Calculations with r2SCAN in the unnamed plane-wave code are made for one candidate after another, to find which of 16 films with (11-20) faces has an electron affinity of 4.739 eV within 0.060 eV. The structures used were those relaxed previously with PBEsol, a separate method.

The band gap of every candidate is known from previous calculations and is tabulated as follows.

| candidate | crystal structure | film | band gap (eV) |
|---|---|---|---|
| AlGa4P2N3(11-20) | R3m | 5.1 Å | 1.20 |
| Zn2CdHgS4(11-20) | P3m1 | 3.9 Å | 2.77 |
| Zn2Cd2TeS3(11-20) | P3m1 | 8.1 Å | 1.98 |
| Ga2SbAs(11-20) | R3m | 6.3 Å | 0.27 |
| Ge3Sn(11-20) | P3m1 | 8.3 Å, H-capped | 1.40 |
| SiGeSn(11-20) | P3m1 | 6.2 Å, H-capped | 1.60 |
| ScZn2Te3H(11-20) | P-6m2 | 9.7 Å | 0.74 |
| AlAgS2(11-20) | P3m1 | 12.2 Å | 1.97 |
| MgGaInO4(11-20) | R3m | 8.4 Å | 2.35 |
| Cd4As2S(11-20) | P3m1 | 8.9 Å | 1.14 |
| ZnHg4Te4Se(11-20) | R3m | 9.0 Å | 1.03 |
| Zn4CdS5(11-20) | R3m | 7.7 Å | 2.73 |
| LaLuY2O6(11-20) | P3m1 | 5.5 Å | 3.04 |
| GaAlAs2(11-20) | R3m | 10.0 Å | 1.04 |
| In2SbAs(11-20) | R3m | 11.2 Å | 0.88 |
| AlInAs2(11-20) | R3m | 6.2 Å | 0.62 |

Among films with (11-20) faces, a larger band gap has in earlier results mostly gone with a smaller electron affinity. The search makes use of this.

The search begins with Zn4CdS5(11-20). Its electron affinity is calculated as 3.575 eV. Since the result is too low, SiGeSn(11-20) is chosen next for its smaller band gap of 1.60 eV. The result is 3.226 eV. The result for SiGeSn(11-20) moved away from the target, contrary to the rule of thumb. The band gap therefore does not decide the matter alone. The search continues. As the value is below the target, Ga2SbAs(11-20) is tried next, having a smaller band gap (0.27 eV). It yields 4.710 eV. This crystal is the one sought, and the search ends here.